# Searching crystals of space group Fm-3m that contain hydrogen for a chosen volume per atom

The aim is to find, among 10 crystals of space group Fm-3m that contain hydrogen, a crystal with a volume per atom of 11.74 Å³, allowing 0.40 Å³. Calculations with PBEsol in VASP 6.6.1 are done for one candidate after another.

We start from the mean atomic mass of the candidates, which is known and listed here.

```
candidate,mean atomic mass (u)
Ca2FeH6,15.78
Mg2OsH6,27.21
CsB3H3,24.05
KB3H3,10.65
Cs2InTlH6,59.11
Cs2CdPbH6,59.15
Sr2OsH6,41.28
Mg2FeH6,12.28
Rb2MgZnH6,26.67
Na2ZnHgH6,31.80
```

Earlier results give a useful pointer here: among crystals of space group Fm-3m that contain hydrogen, those with a higher mean atomic mass tend, in most cases, to have a larger volume per atom as well.

A first calculation on Cs2CdPbH6 yields 16.99 Å³. Since the value is too high, we move to a crystal with a lower mean atomic mass, namely Na2ZnHgH6 at 31.80 u. Its result is 10.94 Å³. As the value is too low, the next candidate should have a higher mean atomic mass. For Sr2OsH6, with 41.28 u, the calculation gives 11.97 Å³. Since this result falls within the tolerance, this is the crystal that was sought, found after three runs.